### Finding the biaxial strain in the (001) plane that sets the volume per atom of Al2Ga3InN6 (Cm)

For Al2Ga3InN6 (Cm), we search for the biaxial strain in the (001) plane that gives a volume per atom of 11.77 Å³ within 0.02 Å³. The runs use SevenNet-0 in SevenNet. Calculations are available only at -1.5, -0.75, 0, +0.75 and +1.5 %.

We start at +0.75 %. This gives 12.14 Å³. So far the value is too high. The next setting is −0.75 %, chosen because stretching a crystal usually gives it more volume. It gives 11.90 Å³. The last two runs suggest, by a straight line, about −1.56 %. The closest setting we can use is −1.5 %. It yields 11.78 Å³. The tolerance is met, and the search ends here.

The runs are summarized below in the order performed.

```
strain (%),volume per atom (Å³)
0.75,12.14
-0.75,11.90
-1.5,11.78
```